## Finding the pressure that gives GaN (wurtzite) the wanted minimum direct gap

We want to find the pressure at which GaN (wurtzite) has a minimum direct gap of 2.12 eV, give or take 0.01 eV. To find it, we run LDA in SIESTA. One thing to keep in mind: the structures were relaxed beforehand with a different method, PBEsol. The set of possible runs is limited to 0, 1.5, 3, 4.5 and 6 GPa.

Starting at 0 GPa, the result is 2.03 eV.
So the opening run was at the edge of the range, and it gave too low a value. There is no room to go further out, which means every remaining candidate is on one side. We take 3 GPa next and get 2.14 eV.
Somewhere between 0 GPa and 3 GPa the target must be reached, so we try 1.5 GPa next and get 2.09 eV.
Neither 1.5 GPa nor 3 GPa gives a result within the tolerance of the goal, even though 2.12 eV lies between them and they are neighbours. The closer one is 3 GPa, which gives 2.14 eV. Interpolating linearly between the two results, we would expect to reach the target at about 2.4 GPa.